**Finding the biaxial strain in the (0001) plane that gives Zn3GeO4 (R3m) its wanted volume per atom**

This search asks at which biaxial strain in the (0001) plane Zn3GeO4 (R3m) reaches a volume per atom of 12.568 Å³, within 0.010 Å³. VASP with rev-vdW-DF2 supplies the values. The available runs use -1, -0.5, 0, +0.5 and +1 %, and nothing lies in between.

Starting at -0.5 %, we find 12.498 Å³. At this point the value is too low. The next run uses +0.5 %, because stretching a crystal usually gives it more volume, and it gives 12.646 Å³.

From a straight line through the last two points, the target lies at about -0.03 %. The nearest setting, 0 %, gives 12.572 Å³. The search ends here, since the result matches 12.568 Å³ within the tolerance.